I looked among 10 crystals that contain phosphorus for a density of states near the Fermi level of 0.481 states/eV per atom, within 0.010 states/eV per atom. The density of states near the Fermi level was calculated for one candidate after another, with AM05 in Quantum ESPRESSO. Before the calculations, the crystal structures had been relaxed with PBE.

The mean atomic mass of each candidate is already known and is listed below.

| candidate | mean atomic mass (u) |
|---|---|
| Ga2PCl (R-3m) | 51.5 |
| LaNi2P2 (I4/mmm) | 63.6 |
| Ga3Sb2P (I4/mmm) | 80.6 |
| In3Sb2P (I4/mmm) | 103.2 |
| NiP2 (Pnnm) | 40.2 |
| HgPt5P (P4/mmm) | 172.4 |
| InBSbP (Pmm2) | 69.6 |
| Zr2NiP (P2_1/m) | 68.0 |
| In2PCl (R-3m) | 74.0 |
| Al2PCl (R-3m) | 30.1 |

Among crystals that contain phosphorus, earlier results show that those with a higher mean atomic mass mostly have a higher density of states near the Fermi level. I used this to guide the choice. A first run for In2PCl gives 0.375 states/eV per atom. Since the result is too low, the next candidate has a higher mean atomic mass. I chose In3Sb2P (103.2 u), which gives 0.610 states/eV per atom. The linear estimate from the last two results is a mean atomic mass of about 87.2 u. Among the remaining crystals, Ga3Sb2P with 80.6 u is nearest, and its result is 0.479 states/eV per atom. So this is the crystal that the search was meant to find, reached after three runs.